# Searching crystals that contain zinc for a given band gap

Target: a band gap of 3.12 eV, within 0.10 eV. Candidates: 13 crystals that contain zinc. Each is calculated in turn with vdW-DF-cx in SIESTA. Below is the formation energy for each candidate, as found in earlier calculations.

| candidate | formation energy (eV/atom) |
|---|---|
| CaZnCu4 (Cmmm) | −0.15 |
| HfZn4Si2GeN8 (P1) | −0.97 |
| ZnCu (R-3m) | −0.06 |
| TiZnCu2S4 (I-42m) | −0.91 |
| MgZnAl2Ga2O8 (Imm2) | −2.53 |
| ZnCdTe2 (R-3m) | −0.20 |
| ZnAlGaO4 (Imma) | −2.35 |
| ZnGa4CdO8 (F-43m) | −1.87 |
| Mg3Zn2CdS6 (Pm) | −1.18 |
| ZnSn2SeS2 (Imm2) | −0.40 |
| MgZn3Se4 (P3m1) | −0.77 |
| MgZnTeSe (R3m) | −0.78 |
| ZnPbS2 (Cm) | −0.66 |

Earlier results for crystals that contain zinc suggest that a higher formation energy usually comes with a smaller band gap. The search uses this. CaZnCu4 comes first. Its band gap is 0.00 eV. The result falls short of the target, so a crystal with a lower formation energy follows. MgZnAl2Ga2O8, with −2.53 eV/atom, gives 3.40 eV. A linear estimate from the last two results gives a formation energy of about −2.33 eV/atom. The closest remaining candidate is ZnAlGaO4, with −2.35 eV/atom. It gives 3.10 eV. The result lies within the tolerance, so this is the crystal being sought.